Here is how I searched 11 aluminium-doped crystals for a maximum gap near the Fermi level of 0.45 eV, to within 0.10 eV. Each candidate was calculated separately with PBEsol in the unnamed plane-wave code. For each candidate, the distance to the site's neighbours is known from calculations done before:

<table>
<tr><th>candidate</th><th>crystal structure</th><th>defect</th><th>mean distance to neighbours (Å)</th></tr>
<tr><td>GaAgSe2</td><td>I-42d</td><td>Al-doped, cell of 40 atoms</td><td>2.41</td></tr>
<tr><td>MgZnSiO4</td><td>Imma</td><td>Al-doped, cell of 56 atoms</td><td>1.94</td></tr>
<tr><td>CdCN2</td><td>R-3m</td><td>Al-doped, cell of 32 atoms</td><td>2.04</td></tr>
<tr><td>Zn6Te3SeS2</td><td>P31m</td><td>Al-doped, cell of 36 atoms</td><td>2.49</td></tr>
<tr><td>SiGe3O8</td><td>C2</td><td>Al-doped, cell of 48 atoms</td><td>1.74</td></tr>
<tr><td>Mg2Cd2Te3Se</td><td>C2</td><td>Al-doped, cell of 32 atoms</td><td>2.65</td></tr>
<tr><td>MnNiHO3</td><td>Cmc2_1</td><td>Al-doped, cell of 24 atoms</td><td>1.87</td></tr>
<tr><td>SiC</td><td>wurtzite</td><td>Al-doped, −0.75% biaxial strain in the (0001) plane, cell of 36 atoms</td><td>1.97</td></tr>
<tr><td>CdSiSnO5</td><td>C2/c</td><td>Al-doped, cell of 32 atoms</td><td>1.76</td></tr>
<tr><td>Mg2HfGeO6</td><td>R3</td><td>Al-doped, cell of 40 atoms</td><td>1.94</td></tr>
<tr><td>AgGaS2</td><td>I-42d</td><td>Al-doped, cell of 64 atoms</td><td>2.27</td></tr>
</table>

I chose with one rule in mind: for aluminium-doped crystals, earlier results show the distance to the site's neighbours and the maximum gap near the Fermi level mostly move in opposite directions, so a larger distance to the site's neighbours points to a smaller maximum gap near the Fermi level. First up was Al-doped MgZnSiO4, at 2.91 eV. That was too high. I tried Al-doped Zn6Te3SeS2 next, with a distance to the site's neighbours of 2.49 Å, which is larger, and found 0.27 eV. The last two points, on a straight line, suggest a distance to the site's neighbours of about 2.45 Å. Among those left, Al-doped GaAgSe2 is nearest with 2.41 Å. It came out at 0.31 eV. Joining the last two results with a straight line, I expected the target at a distance to the site's neighbours of roughly 2.13 Å. So I took Al-doped CdCN2 (2.04 Å) and got 1.67 eV. Following a straight line through the last two results, the target lies at a distance to the site's neighbours of about 2.37 Å. The nearest crystal left is Al-doped AgGaS2 (2.27 Å), and its result was 0.98 eV. In short, the search is over and nothing matched. The rule behind the search, together with what I have seen so far, puts the wanted distance to the site's neighbours between 2.27 Å and 2.41 Å. Not one of the candidates left to try lies between those values. Across five runs, the closest I came was Al-doped GaAgSe2, at 0.31 eV.